At which biaxial strain in the (100) plane does the minimum direct gap of GaInS3 (C2/m) reach 0.50 eV, to within 0.02 eV? Calculations with PBE in SIESTA can answer that. Here the choice is restricted: a run can be set up at -2, -1, 0, +1 and +2 %, but nowhere else.

The search opens at -2 %, with a result of 0.84 eV. With the first run at a limit of the range and its value too high, the remaining candidates all lie on one side. Trying 0 % next gives 0.58 eV. A straight line through the last two runs reaches the target at about +0.6 %. The nearest available setting is +1 %, which gives 0.51 eV. That is within the tolerance, so the search ends after three runs.